Among 9 crystals of space group Pmn2_1, one with a mean nearest-neighbour distance of 2.4212 Å, within 0.0200 Å, is sought. Candidates are calculated one at a time with LDA in VASP 6.6.1. Known values of mean atomic mass for the candidates:

| candidate | mean atomic mass (u) |
|---|---|
| GaAlAs2 | 61.64 |
| Ti2Ni2SiGe | 52.31 |
| CoNiSiGe | 54.59 |
| Al2AsP | 39.96 |
| ZnSnP2 | 61.51 |
| La2SiGe | 94.63 |
| TiWO5 | 44.53 |
| InAlN2 | 42.45 |
| Ni4SiGe3 | 60.09 |

For crystals of space group Pmn2_1, earlier results link a higher mean atomic mass to a larger mean nearest-neighbour distance in most cases, which guides the choice of candidate.

1. Calculated first, Al2AsP gives 2.3770 Å.
2. The value is too low, so InAlN2 is tried next for its higher mean atomic mass of 42.45 u. It gives 1.9354 Å.
3. Against the rule of thumb, InAlN2 moved the result away from the target. The mean atomic mass alone does not decide, and the search continues. To bring the value up toward the target, ZnSnP2 was taken next for its higher mean atomic mass of 61.51 u. The result was 2.3713 Å.
4. A straight line through the last two results puts the target at a mean atomic mass of about 63.69 u. Of the crystals left, GaAlAs2 comes nearest (61.64 u), and it gives 2.4327 Å.

This crystal is the one looked for, found after four runs.